For Ni3Pd (Fm-3m), the pressure is sought at which the density equals 9.89 g/cm³ within 0.04 g/cm³. The search uses MACE-MPA-0 as implemented in MACE 0.3.16. Only the settings 0, 2, 4 and 8 GPa are available for these runs.

Starting at 0 GPa yields 9.61 g/cm³. The value so far is too low. Since pressure raises the density, the next setting lies on the side this indicates, and 4 GPa gives 9.82 g/cm³.

Still short of the target, though heading the right way, so the next run goes on to 8 GPa. The result is 10.01 g/cm³. None of the available settings gives a result within tolerance. The nearest is 4 GPa, at 9.82 g/cm³. The target, 9.89 g/cm³, lies between the results for the neighbouring settings 4 GPa and 8 GPa, and a straight line between these reaches it at about 5.5 GPa.